The task is to find, among 11 crystals that contain mercury, a crystal whose maximum zone-centre phonon frequency without LO shift is 211.9 cm⁻¹ to within 10.0 cm⁻¹. The maximum zone-centre phonon frequency without LO shift is computed with PBEsol in VASP, one crystal after another.

Below is the mean atomic mass of each candidate, known before the search starts.

```
candidate    structure  mean atomic mass (u)
Cu2HgSiSe4       I-42m                  84.0
MgHg3       Cu3Au type                 156.5
Mg3HgTe2S2        P3m1                  74.1
ZnHg2Te3          P3m1                 141.6
CaHg2           P6/mmm                 147.1
Hg2AsBr           P3m1                 139.0
HgSn2         fluorite                 146.0
Zn2HgTe3         I-4m2                 119.0
Cs2HgO2         I4/mmm                  99.7
Li2HgBi          F-43m                 105.9
ZnHg2Te3         I-4m2                 141.6
```

Among crystals that contain mercury, a higher mean atomic mass has so far mostly gone with a lower maximum zone-centre phonon frequency without LO shift. This guides the choice of the next candidate.

For MgHg3, the first crystal we calculate, the maximum zone-centre phonon frequency without LO shift is 145.4 cm⁻¹.

As the value falls short of the target, the next candidate is chosen with a lower mean atomic mass. This is ZnHg2Te3 (P3m1) (141.6 u), which yields 176.5 cm⁻¹.

A linear estimate from the last two points suggests a mean atomic mass near 124.6 u. The closest remaining candidate is Zn2HgTe3, at 119.0 u, which gives 182.9 cm⁻¹.

With the value too low, the next choice is Cs2HgO2, which has a lower mean atomic mass of 99.7 u and gives 609.4 cm⁻¹.

The value exceeds the target. Next is Li2HgBi, with a higher mean atomic mass, namely 105.9 u. The calculation gives 233.9 cm⁻¹.

At this point the search has to stop. We were aiming for 211.9 cm⁻¹, and the rule we followed, together with what the calculations gave, narrows the mean atomic mass to between 105.9 u and 119.0 u. No untried candidate sits in that interval. Of all five runs, the one for Li2HgBi came nearest, at 233.9 cm⁻¹.